**Selecting from crystals that contain cadmium by volume per atom**

Among 8 crystals that contain cadmium, which has a volume per atom of 23.32 Å³, within 0.40 Å³? We calculate the volume per atom for one candidate after another with PET-MAD-S 1.6 in UPET.

Known values of the mean atomic mass for the candidates are as follows.

```
candidate   structure  mean atomic mass (u)
CdHgS2            R3m                    94
Mg4CdSe2S3        R3m                    46
Cd2SeS             Pm                    84
MgCd2HgTe4       Amm2                   120
Mg2Cd2TeS3         Pm                    62
Na2CdCl4         Pbam                    43
Cd2Sb2O7         C2/m                    53
Cd3Hg2Te4S         Cm                   128
```

For crystals that contain cadmium, earlier results indicate that the volume per atom is mostly larger where the mean atomic mass is higher. The choice of candidates follows this trend.

A first calculation, for CdHgS2, yields a volume per atom of 25.75 Å³.

The value exceeds the target, so the choice moves to a lower mean atomic mass. Cd2SeS (84 u) gives 27.01 Å³.

This departs from the rule of thumb, since the result for Cd2SeS moved away from the target. The mean atomic mass is not all that counts. The search continues. A lower mean atomic mass is sought because the last value is too high. The candidate Mg2Cd2TeS3 (62 u) is taken and gives 26.34 Å³.

The result exceeds the target. We therefore choose Na2CdCl4, whose mean atomic mass is lower (43 u), and obtain 23.53 Å³.

The condition is satisfied, and the search is complete after four runs.